In this protocol the biaxial strain in the (100) plane is varied until the density of Si2GeC (I-42d), calculated with PET-OMat-S in UPET 0.3.1, matches 3.80 g/cm³ within 0.01 g/cm³. Within the present set of calculations, the setting can take only the values -1.5, -0.75, 0, +0.75 and +1.5 %, and values in between are not accessible.

Starting at -0.75 %, we obtain 3.91 g/cm³. As the current result is too high and stretching a crystal usually lowers its density, the search continues on the side this indicates, with +0.75 %. That run gives 3.83 g/cm³. Drawing a straight line through the two most recent results, we estimate that the target is reached near +1.31 %. We therefore run at +1.5 %, the closest available setting, and obtain 3.80 g/cm³. With this value inside the tolerance, the search is complete after three runs.